**Locating the pressure at which Li2TaPO6 (P4/m) attains a required mean nearest-neighbour distance**

The aim here is to find the pressure for which Li2TaPO6 (P4/m) has a mean nearest-neighbour distance of 1.861 Å, to within 0.001 Å. Calculations were carried out with VASP at the PBE level. Runs are available at 0, 2, 4 and 8 GPa and at no other settings.

At 0 GPa, the calculated value is 1.887 Å. Given that pressure usually brings the atoms closer together, and that the value found so far is too high, the search continues at 2 GPa. The result there is 1.880 Å. A linear estimate based on the last two points places the target near 7.4 GPa. We therefore ran at 8 GPa, the closest setting available, and obtained 1.862 Å. With the target of 1.861 Å now matched within the tolerance, the search ends after three runs.